### Biaxial strain in the (0001) plane required for a target minimum direct gap in Mg4TeSeS2 (P3m1)

For Mg4TeSeS2 (P3m1), the biaxial strain in the (0001) plane giving a minimum direct gap of 1.418 eV, within 0.020 eV, was sought. The runs used AM05 in ABINIT. Before these calculations, all structures had been relaxed with PBEsol. Runs were available for -2, -1, 0, +1 and +2 %, and only for these.

The first run, at 0 %, gave 1.495 eV. Since the result was too high and a single run gave no direction, a second run followed at +2 %. The result was 1.643 eV. Taking a straight line through the previous two runs, the target lay at about −1.0 %. −1 % was the nearest setting available and gave 1.410 eV. Since this met the target within the tolerance, the search was complete after three runs.